The aim is to find the pressure at which NiMo6S8 (R-3) has a volume per atom of 17.3 Å³ to within 0.2 Å³, using PET-OMat-S in UPET. Only 0, 4, 8 and 12 GPa can be used as settings for the runs.

The run at 0 GPa comes out at 17.8 Å³. So far the result is too high, and pressure lowers the volume per atom. That points to 4 GPa, which gives 17.0 Å³. Neither 0 GPa nor 4 GPa gets within the tolerance of the target, although 17.3 Å³ lies between their results and the two settings are neighbours. The nearer is 4 GPa, giving 17.0 Å³. Interpolating linearly gives about 2.5 GPa.